The minimum direct gap of ScInN2 (R-3m) is to be brought to 2.4 eV, within 0.1 eV, by a suitable choice of biaxial strain in the (0001) plane. The calculations use r2SCAN in VASP. Before these calculations, the structures were relaxed with PBEsol. For this question the available settings are 0, +1.2, +2.4 and +3.6 %. No other values can be computed.

The first run, at +2.4 %, gives 2.7 eV. This is too high. With only one run, the direction is not yet known, so a second run is made at +3.6 %. It gives 2.4 eV. This is close enough to the target to fall within the tolerance, and the search finishes with two runs.